Calculations with PBE in the unnamed code are used to find, among 13 crystals of space group P-62m, a crystal with a shear modulus of 157 GPa, within 6 GPa. The candidates are treated one at a time.

The following table lists the mean nearest-neighbour distance of the candidates, taken from earlier calculations.

| candidate | mean nearest-neighbour distance (Å) |
|---|---|
| TaNb5N6 | 2.2303 |
| MgCuP | 2.4962 |
| Mg3ZnIn2 | 3.0198 |
| Mg6Si2B | 2.6383 |
| LaMgTl | 3.1542 |
| Ni6Sn2C | 2.2759 |
| Ta2WN3 | 2.0629 |
| ZrHf5N6 | 2.2715 |
| ZrTa2N3 | 2.1561 |
| ZrHf2Ta3N6 | 2.2245 |
| AlNi6Sn2 | 2.4581 |
| CaLiAs | 2.8387 |
| LiMgP | 2.5632 |

The choice of candidates draws on earlier results for crystals of space group P-62m, which indicate that a larger mean nearest-neighbour distance mostly goes together with a lower shear modulus.

The search begins with ZrTa2N3, for which the calculation gives 164 GPa. The result is above the target, which points to a crystal with a larger mean nearest-neighbour distance. For ZrHf2Ta3N6, with a mean nearest-neighbour distance of 2.2245 Å, the value obtained is 170 GPa. Against the expected tendency, ZrHf2Ta3N6 takes the value further from the target. Evidently, the mean nearest-neighbour distance does not determine the outcome on its own. Since the result exceeds the target, the next candidate is chosen with a larger mean nearest-neighbour distance. This is Ni6Sn2C, with a mean nearest-neighbour distance of 2.2759 Å, and its calculation yields 34 GPa. To raise the result, a candidate with a smaller mean nearest-neighbour distance is selected, namely TaNb5N6 (2.2303 Å). It yields 219 GPa. To lower the result, a candidate with a larger mean nearest-neighbour distance is selected, namely ZrHf5N6 (2.2715 Å). It yields 158 GPa. The deviation from the target lies within the tolerance. This crystal is accordingly the one sought, found after five runs.